A screen of crystals that contain hydrogen for a chosen bulk modulus

Among 9 crystals that contain hydrogen, we looked for one with a bulk modulus of 56.5 GPa, within 7.0 GPa. The bulk modulus was calculated with WC in SIESTA, candidate by candidate.

Earlier calculations gave the volume per atom of each candidate. The table lists them.

```
candidate          volume per atom (Å³)
CsH (rock salt)                    30.7
RbH (rock salt)                    26.1
Li4AsH (I4_1/a)                    15.0
Na2ZnHgH6 (Fm-3m)                  10.9
VH2 (fluorite)                      6.1
KH (rock salt)                     22.2
LiH (rock salt)                     8.0
NbH2 (fluorite)                     7.7
NaH (rock salt)                    13.9
```

For crystals that contain hydrogen, earlier data linked volume per atom and bulk modulus. A larger volume per atom mostly came with a lower bulk modulus. That guided which candidate we tried. The search began with Li4AsH, which gave 29.3 GPa. The value fell short, so we moved to a smaller volume per atom. Na2ZnHgH6, at 10.9 Å³, gave 52.7 GPa. This crystal met the target of 56.5 GPa. The search ended.